Find the strain along a shortest lattice vector under uniaxial stress at which Nb2CS2 (single layer) has a mean nearest-neighbour distance of 2.301 Å, within 0.001 Å. The runs use LDA in GPAW. Runs are possible only at 0, +1, +2 and +3 %.

Start at 0 %: the result is 2.306 Å. Too high already at the end setting: this leaves only the settings on one side. Trying +1 % next gives 2.303 Å.

A straight line through the last two runs reaches the target at about +1.7 %. The nearest available setting is +2 %, which gives 2.300 Å. This is within the tolerance, and the search stops here, after three runs.